Among 11 crystals of space group Pm, we look for one whose minimum direct gap lies within 0.07 eV of 0.29 eV. The calculations use VASP at the rev-vdW-DF2 level, one candidate at a time. Earlier calculations give the following values of volume per atom for the candidates.

\begin{tabular}{lr}
\hline
candidate & volume per atom (Å³) \\
\hline
AlB5As6 & 15.35 \\
AlB3N4 & 7.61 \\
Sc2Sb2Te3Se3 & 28.22 \\
Zn3SnS4 & 24.11 \\
WMoTeS3 & 19.99 \\
Ge5Sn3TeSe7 & 25.60 \\
Cu2C2SN2O & 15.66 \\
Pb8Te2Se3S3 & 29.92 \\
GeSnSe2S2 & 22.98 \\
Pb8Te3Se4S & 31.16 \\
Ge3SnS4 & 21.83 \\
\hline
\end{tabular}

For crystals of space group Pm, earlier calculations indicate that a smaller minimum direct gap mostly accompanies a larger volume per atom. The candidates are ranked accordingly.

1. We begin with AlB5As6, which gives 0.66 eV.
2. The result lies above the target. We therefore move to a larger volume per atom and try WMoTeS3 (19.99 Å³), which gives 1.46 eV.
3. Against the rule of thumb, WMoTeS3 takes the value further from the target. Clearly the volume per atom is not all that matters, and the search goes on. As the value exceeds the target, a crystal with a larger volume per atom is chosen next. This is Sc2Sb2Te3Se3, at 28.22 Å³, and the result is 0.47 eV.
4. Linear estimate for the volume per atom at the target: about 29.72 Å³. Nearest remaining candidate: Pb8Te2Se3S3, at 29.92 Å³, giving 0.42 eV.
5. Since the value is too high, Pb8Te3Se4S is tried next because of its larger volume per atom of 31.16 Å³. Its result is 0.33 eV.

The value is close enough to 0.29 eV, so this is the crystal required.